We want the pressure at which the lattice parameter c of CdCu2SiSe2S2 (Fmm2) reaches 10.66 Å, within 0.01 Å. SevenNet-l3i5 calculations in SevenNet 0.13.0 answer this. We can run the calculation only at 0, 0.5, 1 and 2 GPa.

We begin with 2 GPa. This gives 10.59 Å. Our current result is too low. Because pressure usually shortens the lattice parameters, we choose 0.5 GPa next. That run gives 10.70 Å. We draw a straight line through the last two results. It hits the target near 1.05 GPa. We run at 1 GPa, the closest setting, and get 10.66 Å. Target met: 1 GPa yields 10.66 Å. This takes three runs.

The table below gives the runs in the sequence they were made.

| pressure (GPa) | c (Å) |
|---|---|
| 2 | 10.59 |
| 0.5 | 10.70 |
| 1 | 10.66 |